Finding the biaxial strain in the (010) plane that gives ScNbO4 (Cmmm) a chosen volume per atom

Which biaxial strain in the (010) plane gives ScNbO4 (Cmmm) a volume per atom of 12.054 Å³ within 0.050 Å³? Runs with MACE-MPA-0 in MACE answer this. The available settings are limited to -2.4, -1.2, 0, +1.2 and +2.4 %.

Run 1 at +2.4 %: 12.764 Å³. It is known that stretching a crystal usually gives it more volume. With the value too high, this favours +1.2 %, which gives 12.534 Å³.

By a straight line through the last two runs, the target lies at about -1.3 %. Run at -1.2 %, the nearest available: 12.076 Å³. That matches 12.054 Å³ within tolerance, and the search stops here, after three runs.